## Finding the biaxial strain in the (110) plane that gives TiSiC2 (P-4m2) its wanted minimum direct gap

The task: find the biaxial strain in the (110) plane that gives TiSiC2 (P-4m2) a minimum direct gap of 0.234 eV, within 0.005 eV. We use revPBE in FLEUR. Before these calculations, the crystal structures were relaxed with PBEsol. The available runs use -3, -2, -1 and 0 %, and nothing lies in between.

A first run at 0 % returns 0.324 eV. The search starts at the end of the available range, but the value there is too high. As a result, every remaining candidate lies on one side, and −2 % comes next. It yields 0.265 eV.

A linear estimate from the last two runs puts the target near −3.1 %. We run the nearest available setting, −3 %, and obtain 0.232 eV. The result falls within the tolerance, which completes the search.